Picking a crystal with a given median optical transition energy from crystals of three elements

Which of these 10 crystals of three elements reaches a median optical transition energy of 3.977 eV (within 0.300 eV)? We check one candidate after another with r2SCAN+D3(BJ) calculations in VASP 6.6.1. Here is the band gap of each candidate, taken from earlier calculations.

```
candidate,band gap (eV)
SiSbS3 (R-3),1.053
NbInF8 (Amm2),4.741
ZnCN2 (R-3m),2.501
CdCN2 (R-3m),2.810
Zr2PtS6 (P-31m),1.474
SiSbTe3 (R-3),0.739
NbAlF8 (Amm2),4.809
Bi2TeSe2 (R-3m),0.994
Hg4Se3S (Cm),1.256
Mg2ZnAs2 (P3m1),0.966
```

Among crystals of three elements, a larger band gap has mostly gone together with a higher median optical transition energy in earlier results, which helps guide the choice here.

Starting with CdCN2, we get 7.500 eV. Too high, so the next candidate should have a smaller band gap. We take SiSbS3 (1.053 eV) and get 4.151 eV. This crystal meets the target of 3.977 eV within the tolerance, and the search ends.